## Search among crystals that contain calcium for a target Debye temperature

Objective: a Debye temperature of 324 K ± 10 K among 12 crystals that contain calcium. Method: MACE-MPA-0+D3(BJ) in MACE 0.3.16, one candidate per run.

The candidates and their mean nearest-neighbour distances, as obtained in earlier calculations, are listed here.

```
candidate	structure	mean nearest-neighbour distance (Å)
SrCaOsH6	F-43m	1.9256
SrCaSn2O6	Fm-3m	2.2002
CaHgO2	R-3m	2.0878
Sr2Ca2As2O	I4/mmm	2.6221
SrCa2O3	Immm	2.3314
NaCa2LiSi2H2O8	P1	1.6130
Ca2TiPtO6	C2/m	2.0616
Ca2ScNbO6	Pmm2	2.0273
SrCa2Te3	P-3m1	3.1808
BaCaO4	P2_1/c	1.8122
CaPbO3	R-3	2.1845
Ca3Ag3As2P	P-62m	2.7885
```

In earlier results for crystals that contain calcium, mean nearest-neighbour distances and Debye temperatures mostly moved in opposite directions: a larger mean nearest-neighbour distance, a lower Debye temperature. This trend guides the selection here. Run 1: SrCaOsH6, 408 K. The value exceeds the target. Next is SrCaSn2O6, which has a larger mean nearest-neighbour distance (2.2002 Å). Result: 547 K. The result for SrCaSn2O6 moved away from the target, against the rule of thumb. Mean nearest-neighbour distance is therefore not the only factor. The search continues. Since the result is above target, Ca3Ag3As2P is chosen for its larger mean nearest-neighbour distance of 2.7885 Å. It gives 331 K. The value agrees with 324 K within tolerance, which identifies this crystal as the one being searched for.